### Finding the pressure at which NaBiS2 (P4/mmm) reaches a target volume per atom

Which pressure gives NaBiS2 (P4/mmm) a volume per atom of 22.000 Å³? We accept results within 0.060 Å³. The calculations use GPAW with PW91. The choice is limited to 0, 1, 2, 3 and 4 GPa. A run at a setting in between is not possible.

We begin with 2 GPa and obtain 22.500 Å³. The last run gives a value that is too high. The next setting follows from the fact that pressure lowers the volume per atom. It is 3 GPa, and it gives 22.168 Å³. Still not there. We continue in the same direction to 4 GPa, which gives 21.860 Å³. The search ends without a match. The settings 3 GPa and 4 GPa are next to each other, and 22.000 Å³ lies between their results. Both miss the tolerance. 4 GPa comes closest, at 21.860 Å³. Linear interpolation between the two gives about 3.5 GPa.